We look for the biaxial strain in the (001) plane at which the in-plane stress of TiPtSn (half-Heusler) reaches -4.47 GPa, within 0.70 GPa, using r2SCAN in GPAW. We can run at -3, -1.5, +1.5 and +3 % only.

First, at +3 %: 5.97 GPa.

The value so far is too high. Since more stretching needs more tensile stress, the next run uses -1.5 %, which gives -3.21 GPa.

Still short of the target, though in the right direction, we continue to -3 % and get -6.56 GPa.

Since -4.47 GPa falls between the results for the neighbouring settings -3 % and -1.5 %, and neither is within the tolerance, the search stops here. The nearer result is that of -1.5 %, -3.21 GPa. A straight line between the two reaches the target at roughly -2.1 %.